Which of the crystals that contain hafnium comes closest to the wanted minimum direct gap

Candidates from a set of 10 crystals that contain hafnium are calculated in turn, with WC in Quantum ESPRESSO, until one has a minimum direct gap within 0.10 eV of 4.36 eV. For each candidate, the volume per atom is already available from previous calculations.

```
candidate         structure  volume per atom (Å³)
HfCoBi         half-Heusler                 19.23
HfSnO4               P4/mmm                 10.88
RbLaHf2O6            P4/mmm                 13.81
NaLaHf2O6            P4/mmm                 13.59
ZrHfS4                P-4m2                 19.99
HfO2               P4_2/mnm                 12.51
HfSO                  P2_13                 15.08
ZrHfO4                P-4m2                 11.04
SrHfO3     cubic perovskite                 13.90
HfSiO4             I4_1/amd                 10.74
```

Among crystals that contain hafnium, a larger volume per atom has mostly gone with a smaller minimum direct gap in earlier results. The choice of candidates follows this.

The first candidate is ZrHfS4. Its minimum direct gap comes out as 0.78 eV.

A value below the target calls for a smaller volume per atom. The choice is HfO2, whose volume per atom is 12.51 Å³, and its result is 3.95 eV.

A straight line through the last two results puts the target at a volume per atom of about 11.54 Å³. Of the remaining candidates, ZrHfO4 is nearest, with 11.04 Å³. It gives 4.34 eV.

The target was 4.36 eV. This crystal meets it within the tolerance, so the search stops here.